# Which strain along [110] under uniaxial stress puts the volume per atom of MnZnAs (P4/nmm) where we want it

The question is at which strain along [110] under uniaxial stress the volume per atom of MnZnAs (P4/nmm) reaches 16.350 Å³, within 0.007 Å³. I answered it with PBEsol calculations in VASP 6.6.1. Only the following settings are available for the runs: -1, 0, +1 and +2 %.

Starting at 0 %, the run gives 16.398 Å³.

At this point the result is too high. The physics helps here: stretching a crystal usually gives it more volume. So -1 % is the sensible next step, and it returns 16.355 Å³.

That is within the tolerance, so the search stops here.